Crystals of space group Pm-3n screened by band gap

Which of 8 crystals of space group Pm-3n had a band gap of 2.64 eV, to within 0.06 eV, was determined by calculating one candidate at a time with PBE in the unnamed plane-wave code. Earlier calculations had already given the shortest interatomic distance of every candidate. These values were as follows.

```
candidate  shortest distance (Å)
ZnO                         2.00
Ge                          2.71
Mo3Si                       2.45
GaN                         1.97
AlN                         1.90
GaAs                        2.51
InP                         2.59
V3Si                        2.35
```

Among crystals of space group Pm-3n, a larger shortest interatomic distance had mostly gone with a smaller band gap in earlier results, and the candidates were chosen accordingly.

1. The search started with GaAs, for which the result was 0.00 eV.
2. Since the value was below the target, the search moved to a smaller shortest interatomic distance with AlN, at 1.90 Å, which gave 2.64 eV.

This was the crystal that had been looked for, and the search ended.